Objective: a density of 13.7 g/cm³ ± 0.3 g/cm³ among 11 crystals of three elements. Method: SOGGA in VASP 6.6.1, one candidate per run. The mean atomic mass is already known for all candidates and is listed as follows.

| candidate | mean atomic mass (u) |
|---|---|
| InAgSe2 (I-42d) | 95 |
| BaTiO3 (P4mm) | 47 |
| Sc6AsN5 (P31m) | 35 |
| ZnCuO2 (P3m1) | 40 |
| Pt2WMo (P4/mmm) | 167 |
| Ta3MoC4 (Pmmm) | 86 |
| Hf3AlN2 (Immm) | 98 |
| MnAlRe (I4mm) | 89 |
| MnAl2Re3 (Amm2) | 111 |
| MnCo2Sn (Heusler) | 73 |
| TaAgO3 (cubic perovskite) | 67 |

In earlier results for crystals of three elements, mean atomic masses and densities mostly moved in the same direction: a higher mean atomic mass, a higher density. This trend guides the selection here. Starting with MnAlRe, the calculated density is 11.8 g/cm³. The value falls short of the target. Next is MnAl2Re3, which has a higher mean atomic mass (111 u). Result: 13.8 g/cm³. The search ends here with this crystal. Total: two runs.